**Target volume per atom of Na2CoSnO4 (C2/m) and the corresponding biaxial strain in the (001) plane**

At what biaxial strain in the (001) plane does Na2CoSnO4 (C2/m) have a volume per atom of 11.02 Å³, within 0.03 Å³? This is determined by calculation, using r2SCAN in the unnamed plane-wave code. Runs are limited to -2, -1, 0, +1 and +2 %, and no intermediate settings are available.

At 0 % the result is 11.32 Å³.

With the current result too high, the search moves to −2 %, because stretching a crystal usually gives it more volume. The new value is 11.01 Å³.

The result is within tolerance of the target of 11.02 Å³, and the search closes here.